### A target maximum zone-centre phonon frequency without LO shift among crystals of space group P-4m2 that contain nitrogen

The target is a maximum zone-centre phonon frequency without LO shift of 925 cm⁻¹, with a tolerance of 20 cm⁻¹. We compute candidates from 11 crystals of space group P-4m2 that contain nitrogen one after the other, using PET-OMAD-S in UPET. The table below lists the bulk modulus of each candidate from earlier calculations.

```
candidate   bulk modulus (GPa)
TiAlN2                     195
Pt2NCl                     139
Pt2BrN                     122
Ga2PN                      114
YGaN2                      136
Al2Ga3InN6                 175
GaBN2                      257
InBN2                      213
ScInN2                     136
In2PN                       91
GaAl3N4                    191
```

For crystals of space group P-4m2 that contain nitrogen, earlier results link a higher bulk modulus with a higher maximum zone-centre phonon frequency without LO shift in most cases. The next choice relies on this. The search opens with TiAlN2. Its maximum zone-centre phonon frequency without LO shift is 652 cm⁻¹. To raise the result, we pick GaBN2, whose bulk modulus is higher at 257 GPa. The calculation gives 920 cm⁻¹. This crystal is the one the search looks for, and the search ends after two runs.